## Finding the biaxial strain in the (001) plane at which TaVO5 (P2_1/m) reaches a given minimum direct gap

We want to find the biaxial strain in the (001) plane that brings the minimum direct gap of TaVO5 (P2_1/m) to 2.046 eV, with a tolerance of 0.006 eV, using rev-vdW-DF2 calculations in CP2K 2026.2. The crystal structures used here had been relaxed beforehand with another method, PBE+D3(BJ). Only the settings 0, +1.2, +2.4 and +3.6 % are open to calculation, so the search proceeds over this list alone.

The first run, at 0 %, gives 2.126 eV.

The first run sat at the very edge of the available settings, and its value came out too high. That leaves only one direction in which to move, so the next run uses +1.2 %. The result is 2.087 eV.

If the last two results are joined by a straight line, the target falls at about +2.5 %. We calculate at +2.4 %, the available setting nearest to it, and get 2.048 eV.

The result is within the tolerance of the target, so we stop here, having made three runs.